Our question concerns AlAgTe2 (I-42d): which strain along [110] under uniaxial stress yields a transverse strain of -0.42 % within 0.05 %? We proceed by running r2SCAN+SOC calculations in the unnamed code. Calculations are available only at -1.6, -0.8, +0.8 and +1.6 %, so the answer has to be one of these settings.

A first calculation at -0.8 % yields 0.27 %.
With the value too high, the relevant fact is that a crystal that is stretched in one direction usually shrinks across it. Accordingly the next run uses +0.8 %, giving -0.27 %.
The linear estimate from the last two runs is about +1.24 %. The nearest setting we can use is +1.6 %, giving -0.54 %.
Here the search finds no suitable setting. -0.42 % falls between the results of +0.8 % and +1.6 %, two neighbouring settings, and both lie outside the tolerance. The closest result is that of +1.6 %, namely -0.54 %, and a linear interpolation suggests +1.24 %.